For ScGaN2 (P-4m2), find the strain along [100] under uniaxial stress that gives an effective hole mass of 1.327 mₑ, within 0.006 mₑ. Method PBEsol, program VASP 6.6.1. The settings are limited to 0, +1.5, +3 and +4.5 %.

Start at 0 %, giving 1.253 mₑ. Since the first run already sat at an end of the range and came out too low, the search can only move the other way. +3 % gives 1.323 mₑ. This is within tolerance, and the search ends after two runs.